# Sb2S3 (single layer): choice of strain along a shortest lattice vector under uniaxial stress for a target ionisation energy

For Sb2S3 (single layer), the strain along a shortest lattice vector under uniaxial stress is varied until the ionisation energy comes within 0.005 eV of 6.004 eV. All runs use SCAN in VASP. All calculations start from structures that had been relaxed with PBE. Runs are available only at -1.6, -0.8, 0, +0.8 and +1.6 %.

At 0 %, the first result is 6.089 eV.

The value is above the target. A second run at −1.6 % is needed to find the direction. It gives 6.007 eV. This lies close enough to the target of 6.004 eV. The search stops after two runs.